Using HSE06@PBE in GPAW, we search for the biaxial strain in the (001) plane that gives MgO (rock salt) a band gap of 6.34 eV, within a tolerance of 0.03 eV. The crystal structures had been relaxed beforehand, using PBEsol. Calculations can be done at 0, +1, +2 and +3 % and at no other settings.

Our first calculation is at 0 %, and it gives 6.52 eV.

We started at the edge of the range and landed too high. From here the search can only go one way, so we try +2 %. This gives 6.19 eV.

Drawing a straight line through the last two results, we expect the target at about +1.1 %. At +1 %, the nearest setting we can use, the result is 6.35 eV.

This lands close enough to 6.34 eV, and we stop.